Matching a wanted transverse speed of sound across crystals that contain iron

The task is to find, among 11 crystals that contain iron, a crystal whose transverse speed of sound is 2.940 km/s within 0.040 km/s. Each candidate is calculated in turn with EAM, using LAMMPS.

The volume per atom of every candidate is already known from earlier calculations. The table lists these values.

\begin{tabular}{lrr}
\hline
candidate & structure & volume per atom (Å³) \\
\hline
FeCo2Ni & P-6m2 & 11.15 \\
FeCo6Pt7 & C2/m & 12.87 \\
Fe7Pt & Im-3m & 11.53 \\
FeNi6 & C2/m & 10.99 \\
FeNi4Pd2Pt & P4mm & 12.34 \\
FeNi2Pt & P2/m & 11.73 \\
FePd & NiAs type & 13.31 \\
Fe5Pd & P-3m1 & 12.48 \\
Fe3Pd4Pt & P4/mmm & 13.57 \\
Fe3CoNi3 & Cm & 11.23 \\
Fe2Co3Pt3 & P4mm & 12.38 \\
\hline
\end{tabular}

The choice of candidate rests on a trend from earlier results for crystals that contain iron. Those with a larger volume per atom mostly show a lower transverse speed of sound.

First comes Fe2Co3Pt3, whose transverse speed of sound is 1.922 km/s.

Below the target: the next choice is FeNi6, with a smaller volume per atom of 10.99 Å³, giving 2.953 km/s.

This crystal is the one sought, and the search ends.